Question: at which pressure does the volume per atom of MgGeO3 (I4/mcm) reach 9.788 Å³, within 0.020 Å³? I answer it with PBE calculations in VASP. Runs are possible at 0, 2.5, 5, 7.5 and 10 GPa only, so I have to work with those points.

Starting point: 0 GPa, giving 9.922 Å³.

The last result is too high, and pressure lowers the volume per atom. I therefore chose 2.5 GPa as the next setting. Result: 9.789 Å³. That is within the tolerance, so I stop here after two runs.